CaGaPt (Pnma): setting the density by means of strain along [100] under uniaxial stress

This section describes a search for the strain along [100] under uniaxial stress that brings the density of CaGaPt (Pnma) to 8.239 g/cm³, within 0.007 g/cm³. All runs use PET-OMat-S in UPET. Runs can be carried out at -2, -1, 0, +1 and +2 % only.

The first run, at 0 %, gives 8.271 g/cm³. The present value is too high. As stretching a crystal usually lowers its density, the appropriate next setting is +2 %. The calculation at this setting gives 8.202 g/cm³.

From the last two points, a linear estimate puts the target at roughly +0.9 %. Using +1 %, the nearest available setting, the calculation gives 8.236 g/cm³. The result matches the target within the tolerance, and the workflow stops after three runs.